# Finding the strain along [0001] under uniaxial stress that gives Al5C3N (P6_3/mmc) the wanted uniaxial stress

The question is at which strain along [0001] under uniaxial stress the uniaxial stress of Al5C3N (P6_3/mmc) reaches -6.344 GPa, within 0.600 GPa. I answer it with PET-MAD-S 1.6 calculations in UPET. Runs are available only at -2, -1, +1 and +2 %.

Starting point: +1 %, with a result of 2.873 GPa.

It is known that more stretching needs more tensile stress. The value I have is too high, so I stepped to -2 % on the appropriate side and obtained -6.540 GPa.

The result is within tolerance of the target, so no further runs are needed. Total: two runs.

For exactly -6.344 GPa, interpolation between the runs gives roughly -1.94 %.